The task is to find, among 11 crystals of three elements, one with a formation energy of -1.159 eV/atom (within 0.100 eV/atom). Candidates are calculated one by one using WC in SIESTA 5.4.2.

Earlier calculations give the volume per atom for each candidate:

```
candidate,volume per atom (Å³)
LuTaO4 (P2/c),11.7
Al2SbAs (R3m),26.3
Ba2ZrS4 (I4/mmm),27.2
ScGaO3 (P3m1),10.8
KNbO3 (cubic perovskite),12.7
GaIn3As4 (Pmm2),27.3
In2TeS (Ama2),28.2
Li2P2C (I4/mmm),23.9
Ge3Te2S (P-3m1),24.1
Ti3AlN (Pm-3m),13.8
BiAsO4 (I4_1/a),12.9
```

The choice is guided by earlier results for crystals of three elements. There, crystals with a larger volume per atom mostly had a higher formation energy.

The search opens with Al2SbAs, whose formation energy is -0.279 eV/atom. Since the result is too high, we turn to Ge3Te2S, which has a smaller volume per atom (24.1 Å³). It gives -0.169 eV/atom. The rule of thumb fails for Ge3Te2S, whose result moved away from the target. The volume per atom is clearly not the whole story. Since the result is too high, we turn to Ti3AlN, which has a smaller volume per atom (13.8 Å³). It gives -1.129 eV/atom. That matches -1.159 eV/atom within the tolerance, so this is our crystal.